The aim is a mean nearest-neighbour distance of 2.195 Å for Zr3HfO8 (R-3m), with a tolerance of 0.001 Å. The required pressure is located by a series of MACE-MPA-0+D3(BJ) calculations in MACE. The settings considered here are restricted to 0, 2.5, 5 and 7.5 GPa.

The first run, at 0 GPa, yields 2.202 Å. It is known that pressure usually brings the atoms closer together. With the current value too high, the calculation was therefore repeated at 2.5 GPa, which yielded 2.195 Å. This lies within the tolerance, and the search was concluded after two runs.